### How the share of Si replaced by Ge sets the lattice parameter c of Ni2PdPtSi4 (Pm)

In this example, the question is at which share of Si replaced by Ge the lattice parameter c of Ni2PdPtSi4 (Pm) reaches 5.8990 Å, within 0.0100 Å. To answer it, we run calculations with PET-OMat-S in UPET 0.3.1. You cannot pick any value you like here. Runs are possible at 0, 25, 50, 75 and 100 %, and at no other settings.

The first calculation, at 100 %, gives 6.0955 Å. Because we started at an extreme setting and the result was too high, there is only one direction left to go. Next comes 75 %, which gives 6.0640 Å.

That moved toward the target but fell short. The next run is at 25 %, further along, and gives 5.9504 Å. Using a straight line through the two latest results, the estimate is about 2 %. The closest setting we can use is 0 %, and it yields 5.9002 Å. This result is close enough to the target of 5.8990 Å, and the search stops here after four runs.